The search covers 8 crystals of space group P-1 for a minimum direct gap of 1.4 eV ± 0.2 eV. Each candidate is calculated separately with r2SCAN in VASP. The calculations used structures previously relaxed with PBEsol. Candidates and their mean atomic mass, known beforehand:

```
candidate,mean atomic mass (u)
Ca2MgP2H4O10,17.4
VCdAsO6,37.1
Ca2MgAs2H4O10,22.0
Ca2MgSb2H4O10,26.9
CsSb2Se4,98.9
Ca2MgBi2H4O10,36.1
Y6NiI10,109.5
NaMn3CrO8,28.3
```

Earlier results for crystals of space group P-1 show that those with a higher mean atomic mass mostly have a smaller minimum direct gap. This guides the choice of the next candidate.

1. Y6NiI10 is calculated first and gives 0.6 eV.
2. The result is below target. Next is CsSb2Se4, with a lower mean atomic mass of 98.9 u, giving 1.5 eV.

That meets the target within the tolerance. This crystal is the one sought, and the search ends here.